My question here is simple: what number of layers brings the mean nearest-neighbour distance of MoPBr (P6_3mc) to 2.510 Å, give or take 0.001 Å? To find out, I ran PBE+D3(BJ) calculations in GPAW. I could only run the calculations at 1, 2, 3 and 4 layers, so the answer has to come from those settings.

At 4 layers, the result is 2.494 Å. Because I had started at an extreme setting and fallen short, there was only one direction left to go. I moved to 3 layers and obtained 2.496 Å. The direction was right, the distance too short. At 1 layer, further on, I get 2.511 Å. This is within the tolerance, so the search is over.

Laid out in one place, and in the order in which they were made, the runs look like this.

```json
[
  {"layers": 4, "mean nearest-neighbour distance (Å)": 2.494},
  {"layers": 3, "mean nearest-neighbour distance (Å)": 2.496},
  {"layers": 1, "mean nearest-neighbour distance (Å)": 2.511}
]
```